Among 10 crystals of space group Cm, we look for a formation energy of -0.5766 eV/atom, within 0.1000 eV/atom. Calculations with PBEsol in SIESTA test the candidates one after another.

We start from earlier calculations. They give the following volume per atom for the candidates.

| candidate | volume per atom (Å³) |
|---|---|
| GaIn5As5P | 27.2 |
| CdHgSn2Te4 | 31.0 |
| In4SbAs2P | 29.3 |
| Ge2SnSe3 | 24.4 |
| Ta4NbMoC6 | 10.9 |
| Zn6Te3SeS2 | 24.5 |
| Fe2NiCu | 11.1 |
| Ni7PdSi8 | 12.2 |
| ScAl3O6 | 9.7 |
| TiTaNbVO8 | 12.7 |

We can use a trend here. Earlier results for crystals of space group Cm show that the formation energy is mostly higher where the volume per atom is larger. This points to the next candidate.

The search begins with ScAl3O6. It gives -3.2578 eV/atom. The value is below the target. Next is In4SbAs2P, with a larger volume per atom of 29.3 Å³. It gives -0.1457 eV/atom. A straight line through the last two results puts the target at a volume per atom of about 26.6 Å³. Of those left, GaIn5As5P comes nearest, at 27.2 Å³. It gives -0.2288 eV/atom. Above target, so the search turns to a smaller volume per atom. Ge2SnSe3 has 24.4 Å³ and gives -0.3360 eV/atom. The value is above the target. Next is Ni7PdSi8, with a smaller volume per atom of 12.2 Å³. It gives -0.5676 eV/atom. This is close enough to -0.5766 eV/atom. The answer is Ni7PdSi8, with -0.5676 eV/atom, after five runs.